**Finding the uniaxial strain along z that gives NaCl (rock salt) a desired pressure**

For NaCl (rock salt), we searched for the uniaxial strain along z that brings the pressure to -0.29 GPa, allowing a deviation of 0.02 GPa, using PBEsol as implemented in the unnamed code. Runs are available at -3, -2.5, -2, -1, -0.5, +0.5, +1, +1.5, +2, +2.5 and +3 % and at no other settings.

The first run, at -0.5 %, gives 0.14 GPa. The value so far is too high. Since stretching a crystal lowers the pressure in it, the next run moved to +1 %, which gave -0.24 GPa.

Since the previous step had not gone far enough, we moved further in the same direction, to +2 %, which gives -0.46 GPa. Since the target falls between the values obtained at +1 % and +2 %, the next run was placed at +1.5 %, which yields -0.35 GPa. We could not find a setting within the tolerance of the target. The neighbouring settings +1 % and +1.5 % give results on either side of -0.29 GPa, and +1 % is the closer one at -0.24 GPa. A linear estimate between them reaches the target near +1.23 %.